## Searching crystals of space group P-3m1 for a target mean nearest-neighbour distance

Using VASP 6.6.1 at the PBEsol level, I search 9 crystals of space group P-3m1 for a mean nearest-neighbour distance of 2.053 Å, with a tolerance of 0.030 Å, calculating one candidate at a time. The mean atomic mass is already known for every candidate and is listed below.

| candidate | mean atomic mass (u) |
|---|---|
| ScGaCu2O4 | 38.22 |
| NiRh2Ge3 | 80.40 |
| K2SnF6 | 34.54 |
| Li2CuI3 | 76.35 |
| CaAg2S2 | 63.99 |
| Ca3SeS2 | 43.89 |
| CrWN2 | 65.96 |
| Ti5VC4 | 33.83 |
| Ag2AuSb | 133.62 |

Among crystals of space group P-3m1, a higher mean atomic mass has mostly gone with a larger mean nearest-neighbour distance in earlier results, and I rely on this to choose among the candidates.

A first calculation for Ca3SeS2 yields 2.847 Å.

With the result above the target, I move to Ti5VC4, whose mean atomic mass of 33.83 u is lower. The calculation gives 2.062 Å.

This crystal matches the target of 2.053 Å within the tolerance, so it is the one I was looking for. The search took two runs.